Target band gap in crystals that contain selenium

Among 16 crystals that contain selenium, one with a band gap of 0.8 eV, within 0.1 eV, is sought. The band gap is obtained with HSE06@PBE in GPAW, one candidate per run. The crystal structures were relaxed with PBEsol before these calculations. Known values of mean atomic mass for all candidates are listed here.

| candidate | structure | mean atomic mass (u) |
|---|---|---|
| Cd6Te2Se3S | Cm | 99.89 |
| Li4PbSe2I2 | P4/mmm | 71.86 |
| ZnIn2Se4 | Ama2 | 87.27 |
| ZnH4SeN2 | P2_1 | 22.05 |
| Te4Se5 | P1 | 100.58 |
| MgZnSe2 | R3m | 61.91 |
| Mg3CdTe3Se | Pmm2 | 80.89 |
| CsRb3Se6 | Cm | 86.31 |
| NaLiSe | half-Heusler | 36.30 |
| Pt4Se3S5 | Cm | 98.13 |
| Rb5NaSe3 | P-62m | 76.36 |
| CsKZnSe2 | P-4m2 | 79.07 |
| Cd2SeS | Pmc2_1 | 83.96 |
| MgCd2Se3 | P3m1 | 81.01 |
| Pb3SeS2 | P31m | 127.45 |
| GaTlTeSe | Amm2 | 120.17 |

The candidates are crystals that contain selenium. For such crystals that contain selenium, earlier results link a higher mean atomic mass with a smaller band gap in most cases. The choice relies on this link.

1. Starting with NaLiSe, the result is 3.5 eV.
2. To bring the value down, GaTlTeSe is calculated next, with a higher mean atomic mass of 120.17 u. It yields 0.8 eV.

This crystal is the one that was looked for, and the search ends here.